Task: search 10 crystals of four elements for a band gap of 1.214 eV within 0.100 eV, running r2SCAN in GPAW 26.7.0 for one candidate at a time. The geometries come from an earlier relaxation with another method, PBE.

The mean atomic mass of each candidate is already known:

```
candidate,structure,mean atomic mass (u)
ScAlCu2O4,P2/m,32.88
HfTiSi3Ge,C2,63.87
Al4SbAsP2,Pmm2,45.82
ZnGaS2Cl,P2/m,46.93
LaYGa2O6,R32,46.33
Zr2TiTaSi4,Pmm2,65.45
LiCuHBr,R3m,37.85
GaIn2BiO6,R3,60.43
Ag2SnAs2S6,P-3,61.51
NaLiCo2O4,P2/m,26.47
```

Use the trend found earlier for crystals of four elements: a higher mean atomic mass mostly means a smaller band gap.

The first candidate is LiCuHBr, with a band gap of 2.715 eV. This is too high, so a crystal with a higher mean atomic mass comes next: ZnGaS2Cl, with a mean atomic mass of 46.93 u. It gives 1.272 eV. This is the crystal sought, found after two runs.